We sought the strain along [0001] under uniaxial stress at which the uniaxial stress of ZnS (wurtzite) reaches -0.60 GPa within 0.10 GPa, using PBEsol calculations in Quantum ESPRESSO. Calculations are available only at the following settings: -1, -0.5, +0.5 and +1 %.

We began at +0.5 %, which yields 0.61 GPa.
It is known that more stretching needs more tensile stress. As the value so far was too high, the search moved to -0.5 %, where the result was -0.66 GPa.
With the target of -0.60 GPa reproduced within the tolerance, the search is complete.